For Zr2Sn2Se7S (Cm), the question is which biaxial strain in the (100) plane gives a volume per atom of 23.57 Å³, within 0.06 Å³. Calculations with PBE+D3(BJ), run in GPAW 26.7.0, are used to answer it. The data set covers the settings -4.5, -3, -1.5 and 0 % and no others.

We begin at 0 %, where the calculation gives 24.75 Å³. The value so far is too high. Since stretching a crystal usually gives it more volume, the next setting to try is −3 %, which gives 24.08 Å³. A straight line through the last two runs reaches the target at about −5.3 %. The nearest available setting is −4.5 %, which gives 23.56 Å³. This is within the tolerance, so the search ends here.